The question is at which pressure the density of NaF (rock salt) comes to 3.10 g/cm³, within 0.02 g/cm³. It is settled by PBEsol calculations run in the unnamed plane-wave code. We can run at -2, -1, 0, 0.3, 0.7, 1.5, 3, 5, 7.5 and 10 GPa, nothing in between.

A first calculation at 10 GPa yields 3.26 g/cm³. Pressure raises the density. With the current value too high, that points to 1.5 GPa, which gives 2.89 g/cm³. A linear estimate from the last two runs points to about 6.32 GPa. The closest available setting, 7.5 GPa, gives 3.16 g/cm³. Drawing a straight line through the last two results puts the target near 6.17 GPa. Next run at 5 GPa, the nearest available, gives 3.06 g/cm³. No available setting gives 3.10 g/cm³ within the tolerance. Between the neighbours 5 GPa and 7.5 GPa it would be reached at about 6.00 GPa, judging by a straight line through their results. Closest run: 5 GPa, 3.06 g/cm³.

Runs described so far, listed in the order made:

| pressure (GPa) | density (g/cm³) |
|---|---|
| 10 | 3.26 |
| 1.5 | 2.89 |
| 7.5 | 3.16 |
| 5 | 3.06 |